Matching a wanted band gap within crystals of four elements

The search covers 10 crystals of four elements. Target: a band gap of 1.076 eV, within 0.100 eV. Each candidate is calculated in turn, with HSE03 in the unnamed plane-wave code. Structure relaxation used a different method: PBEsol.

For every candidate, the mean atomic mass is already known:

| candidate | structure | mean atomic mass (u) |
|---|---|---|
| HfSiGe2O8 | Cmm2 | 39.99 |
| ZnCdHg4Se6 | Cm | 121.16 |
| AlGaSbP | P222_1 | 62.36 |
| Y4AlGaAs6 | P3m1 | 75.16 |
| SrTi2SnO6 | P4/mmm | 39.81 |
| Ga2InAsP2 | Imm2 | 65.19 |
| Ba2HfTiO6 | Pmm2 | 59.70 |
| Si3GeSnC | P1 | 47.93 |
| AlGa5BiAs5 | P3m1 | 79.93 |
| BaCaSn2O6 | P4/mmm | 51.08 |

Earlier results cover crystals of four elements. In these, the band gap is mostly smaller where the mean atomic mass is higher. The search uses this as a guide. The opening candidate, HfSiGe2O8, yields 3.898 eV. The value lies above the target. A candidate with a higher mean atomic mass is needed. AlGa5BiAs5, at 79.93 u, gives 0.000 eV. A straight line through the last two results points to a mean atomic mass of roughly 68.91 u. Among those left, Ga2InAsP2 is nearest with 65.19 u. Its result is 1.435 eV. Linear estimate for the mean atomic mass: about 68.88 u. Nearest remaining candidate: Y4AlGaAs6, at 75.16 u. Result: 1.031 eV. This crystal meets the target of 1.076 eV. The search stops.